Goal: a strain normal to the plane of 0.68 % for NiF2 (rutile), within 0.10 %, by choice of biaxial strain in the (001) plane. The runs are done with r2SCAN in the unnamed plane-wave code. The calculations can be set up for the following settings and no others: -1.6, -0.8, +0.8 and +1.6 %.

We start at +1.6 % and obtain -1.38 %.

It is known that a crystal that is stretched in a plane usually gets thinner across it. The value so far is too low, so the next run uses -0.8 %, with a result of 0.72 %.

This meets the target of 0.68 % within the tolerance, and the search stops.